The task for GaSb3Te5Se (Pm) is to find the share of Sb replaced by Sc that brings its formation energy to −0.147 eV/atom, within 0.040 eV/atom, using PBE calculations in VASP 6.6.1. Available settings for the runs: 0, 33.3, 66.7 and 100 %, and no others.

A first run is made at 33.3 % and gives −0.441 eV/atom. That is too low, and one run does not show which way to move, so a second run goes at 100 %. It gives −1.011 eV/atom. Moving away from the target means going back. At 0 %, on the other side, the result is −0.163 eV/atom. That is within tolerance, so the search stops here.